## Matching a required lattice thermal conductivity at 300 K within a set of crystals with the zinc-blende structure

The task is to find which of 10 crystals with the zinc-blende structure has a lattice thermal conductivity at 300 K of 82 W/(m K), within 20 W/(m K). The lattice thermal conductivity at 300 K is calculated for one candidate at a time with PBEsol in Quantum ESPRESSO.

For each candidate, the transverse speed of sound is already known from earlier calculations:

```
candidate  transverse speed of sound (km/s)
BSb                                   3.744
ZnSe                                  2.311
ZnO                                   2.595
AlAs                                  3.273
InAs                                  2.144
BeO                                   7.135
SiC                                   7.622
AlSb                                  2.616
AlN                                   6.082
BeS                                   5.242
```

Earlier results for crystals with the zinc-blende structure show that those with a higher transverse speed of sound mostly have a higher lattice thermal conductivity at 300 K. The search uses this to choose the next candidate.

Calculation of ZnSe comes first and gives 19 W/(m K). Too low. The next candidate, AlAs, has a higher transverse speed of sound of 3.273 km/s and gives 74 W/(m K). With this value inside the tolerance, the crystal is the one sought, and the workflow finishes after two runs.